Screening crystals of space group P6_222 for a wanted value of the band gap

Target: a band gap of 9.0 eV, within 0.3 eV, among 10 crystals of space group P6_222. Method: r2SCAN in VASP, one candidate per run. The following table lists the candidates with their mean atomic mass, which is known beforehand.

| candidate | mean atomic mass (u) |
|---|---|
| ZnF2 | 34.5 |
| GeSe2 | 76.9 |
| BeF2 | 15.7 |
| Mg2Pt | 81.2 |
| GeS2 | 45.6 |
| WPb2 | 199.4 |
| Mg2Ni | 35.8 |
| MoSn2 | 111.1 |
| SnO2 | 50.2 |
| CO2 | 14.7 |

For crystals of space group P6_222, earlier results suggest that the mean atomic mass and the band gap mostly move in opposite directions. Candidates with a higher mean atomic mass are therefore expected to have a smaller band gap. The first run is for MoSn2 and gives 0.3 eV. The result lies below the target, which points to a lower mean atomic mass. The next candidate is BeF2, with 15.7 u, and it gives 8.9 eV. The deviation is within the tolerance. The crystal sought has therefore been found after two runs.